## The density of NbMo (Cmmm) as a function of biaxial strain in the (100) plane

At what biaxial strain in the (100) plane does NbMo (Cmmm) attain a density of 9.217 g/cm³, to within 0.030 g/cm³? Calculations with r2SCAN in VASP 6.6.1 are used to answer this. Calculations are available only at the following settings: -1.5, 0, +1.5 and +3 %.

At 0 %, the initial calculation yields 9.398 g/cm³. So far the value is too high. It is known that stretching a crystal usually lowers its density. The search therefore moves to +1.5 %, and the result is 9.225 g/cm³. This is within the tolerance around the target, and no further runs are needed. The search required two runs in total.